The question is at which pressure the Fermi velocity of LiCd2Ge (F-43m) reaches 9.99 ×10⁵ m/s, within 0.01 ×10⁵ m/s. We answer it with r2SCAN calculations in VASP. Any run has to use one of 0, 1.5, 3 and 4.5 GPa. Settings in between are not available.

Run one, at 0 GPa: 9.93 ×10⁵ m/s. The first run used a setting at the end of the range. Its result was too low. Only settings on one side remain. The next run uses 1.5 GPa. It gives 9.99 ×10⁵ m/s. That is inside the tolerance. No further runs are needed.